At which biaxial strain in the (100) plane does the mean nearest-neighbour distance of AlAgSe2 (I-42d) come to 2.4796 Å, within 0.0010 Å? Calculations with PBE in the unnamed code answer this. Runs are possible at -4.5, -3, -1.5 and 0 % only.

The first run, at 0 %, gives 2.4876 Å. The current value is too high. It is known that stretching a crystal usually moves its atoms apart. This points the search to -3 %, and the run there gives 2.4711 Å.

The last two runs, joined by a straight line, point to about -1.5 %. The search takes -1.5 %, the nearest available, and obtains 2.4791 Å. This lies within the tolerance, so the search stops here.

All runs appear below in the sequence in which they were carried out.

```
strain (%)  mean nearest-neighbour distance (Å)
0                                        2.4876
-3                                       2.4711
-1.5                                     2.4791
```